### Screening crystals of space group I-4m2 for a crystal with a given mean nearest-neighbour distance

Using AM05 in VASP 6.6.1, we compute the mean nearest-neighbour distance of 9 crystals of space group I-4m2 one by one until a candidate reaches 2.6682 Å within 0.0500 Å.

For every candidate, the mean atomic mass is already known and appears in the table below.

```
candidate  mean atomic mass (u)
GaB2PN2                      25
Ga3AsN2                      52
Cd5Se2S3                     82
GeBiAsTe4                   124
InB2PN2                      33
In3SbAs2                    103
GeSb2Te4                    118
AlB2PN2                      18
TiSnO4                       38
```

Earlier results for crystals of space group I-4m2 show that those with a higher mean atomic mass mostly have a larger mean nearest-neighbour distance, and this guides the choice of candidates.

For GeBiAsTe4, the first candidate, the calculation gives 2.9350 Å.

The value exceeds the target. We therefore choose In3SbAs2, whose mean atomic mass is lower at 103 u, and obtain 2.6880 Å.

This crystal is therefore the one we look for, and the search ends.